The task is to find, among 10 crystals of space group P3m1, a crystal with a band gap of 1.0 eV, within 0.1 eV. Each candidate is calculated in turn with G0W0@PBE in ABINIT. All calculations start from structures relaxed earlier with LDA.

Here are the candidates together with their known mean atomic mass.

| candidate | mean atomic mass (u) |
|---|---|
| LaScO3 | 46 |
| CaZnO2 | 34 |
| GaAlP2 | 40 |
| Al2InP3 | 44 |
| In3AsP2 | 80 |
| Zn2TeS | 73 |
| Ga2CS | 46 |
| AlGaSbP | 62 |
| Al2GaP3 | 36 |
| GaInN2 | 53 |

Among crystals of space group P3m1, a higher mean atomic mass has mostly gone with a smaller band gap in earlier results, which helps us decide what to try.

First up is LaScO3. Its band gap is 5.4 eV. Too high. We move to Zn2TeS, whose mean atomic mass is higher at 73 u, and get 1.0 eV. That meets the target of 1.0 eV, and this crystal is the one we were after.